We want the minimum optical phonon frequency of Os (hcp) to be 155 cm⁻¹, give or take 1 cm⁻¹. The setting we change is the biaxial strain in the (11-20) plane. Each run is a PBE calculation in VASP 6.6.1. Pick from 0, +1, +2 and +3 %. Those are the only settings we can run.

The first run, at 0 %, gives 162 cm⁻¹. The first run sat at one end of the settings, and the value was too high. There is nowhere to go but the other way. So the next run uses +1 %, which gives 155 cm⁻¹. That falls within the tolerance. We are done after two runs.